This record addresses the following question: at which pressure does the mean nearest-neighbour distance of YAgSO (I-4m2) reach 2.476 Å, within 0.002 Å? The answer is determined by calculations with PBE in VASP 6.6.1. Calculations are available only at the following settings: 0, 2, 4 and 6 GPa.

The search begins at 0 GPa, where the result is 2.489 Å. As pressure usually brings the atoms closer together, and the value obtained so far was too high, the search continued with 4 GPa. The result was 2.463 Å.

A linear estimate from the last two results places the target near 2.0 GPa. The closest setting, 2 GPa, gives 2.475 Å. The result is close enough to 2.476 Å, so no further runs are needed. The search took three runs.